MoSiGe (I4mm): setting the strain normal to the plane by biaxial strain in the (001) plane

Goal: find the biaxial strain in the (001) plane at which MoSiGe (I4mm) has a strain normal to the plane of -0.595 % within 0.100 %, using PBEsol calculations in VASP. Sampling is restricted to -3, -1.5, +1.5 and +3 %, with nothing in between.

First run: -3 %, giving 1.510 %. Next is -1.5 %, chosen because a crystal that is stretched in a plane usually gets thinner across it and the value so far is too high. It gives 0.700 %. By a linear estimate, the target lies at about +0.9 %. Running at the nearest setting, +1.5 %, yields -0.597 %. This falls within the tolerance, so the search for -0.595 % ends with three runs.